Strain along [0001] under uniaxial stress as a means of setting the transverse strain of SrCuSb (P6_3/mmc)

The aim here is to find the strain along [0001] under uniaxial stress for which SrCuSb (P6_3/mmc) has a transverse strain of -0.17 %, within 0.03 %, using PBE calculations in VASP 6.6.1. Runs are limited to -2, -1, +1 and +2 %, and no intermediate settings are available.

A first calculation is made at -2 % and gives 0.34 %. So far the value is too high. It is known that a crystal that is stretched in one direction usually shrinks across it. The search therefore moves to -1 %, which gives 0.17 %. From the last two runs, a linear estimate puts the target at roughly +1.0 %. The run at +1 %, the nearest available setting, gives -0.16 %. With this, the target of -0.17 % is met within the tolerance, and the search stops here.